For H2SeC6S2I2 (P-1), the question is at which pressure the lattice parameter c reaches 8.706 Å, within 0.030 Å. Calculations with rVV10 in the unnamed plane-wave code answer it one run at a time. The calculations can only be carried out at a fixed set of settings, namely 0, 2, 4, 6 and 8 GPa.

The search opens at 0 GPa, with a result of 8.910 Å. It is known that pressure usually shortens the lattice parameters. Because the result obtained so far is too high, the next run uses 4 GPa, and it yields 8.571 Å. Drawing a straight line through the two most recent results points to about 2.4 GPa. We take the closest setting, 2 GPa, and get 8.713 Å. That result lies within the tolerance, and the search ends here, after three runs.